Search over biaxial strain in the (0001) plane for Al6P5N (P31m): the mean nearest-neighbour distance should come to 2.1612 Å within 0.0020 Å. Calculations: PBEsol, Quantum ESPRESSO. The available settings are -1.2, 0, +1.2 and +2.4 %, and no runs can be made at other values.

Run 1 at 0 % yields 2.1708 Å. The last result is too high, and stretching a crystal usually moves its atoms apart. The next run therefore uses -1.2 % and gives 2.1598 Å. This is within the tolerance, so the search ends. An interpolation between runs gives about -1.05 % for exactly 2.1612 Å.